The task is to find, among 11 crystals that contain cadmium, a crystal whose band gap is 0.42 eV within 0.10 eV. We use r2SCAN0 in VASP and calculate one candidate after the other. For the geometry, we used structures that had already been relaxed with PBE.

The following table gives the known mean atomic mass for each candidate.

```
candidate	mean atomic mass (u)
Cd2SnF6 (Cmmm)	50.84
CdSiN2 (P3m1)	42.13
Cd8Te3Se4S (P3m1)	101.88
Cd2SnF6 (I4/mmm)	50.84
Zn3CdSe2S2 (P3m1)	66.33
Cd3TeSeS (P3m1)	95.98
RbCdCl3 (cubic perovskite)	60.85
KCdCl3 (cubic perovskite)	51.57
HgCdSe2 (P3m1)	117.74
CdHg3Te2S2 (Cmm2)	129.19
CdO (rock salt)	64.20
```

Earlier results tell us something useful here: among crystals that contain cadmium, the band gap is mostly smaller when the mean atomic mass is higher. The choice of candidates follows this trend.

For RbCdCl3, our first candidate, the calculation gives 4.35 eV. The result is above the target. We therefore pick a crystal with a higher mean atomic mass, CdHg3Te2S2 (129.19 u), and get 0.47 eV. This lies within the tolerance of the target, so we have found our crystal.